The density of WMo2Se2S4 (Cm) is to be brought to 6.74 g/cm³, within 0.01 g/cm³, by a suitable choice of strain along [010] under uniaxial stress. The calculations use PBE+D3(BJ) in VASP. Runs are possible at -1.5, -0.75, 0, +0.75 and +1.5 %, and not at any setting in between.

The result of the first run, at +1.5 %, is 6.69 g/cm³. Here the value is too low, and stretching a crystal usually lowers its density. This points to +0.75 % as the next setting, which yields 6.72 g/cm³. Drawing a straight line through the two latest points puts the target at roughly +0.25 %. At 0 %, the nearest available setting, the result is 6.75 g/cm³. This is within the tolerance of the target, so the search ends after three runs.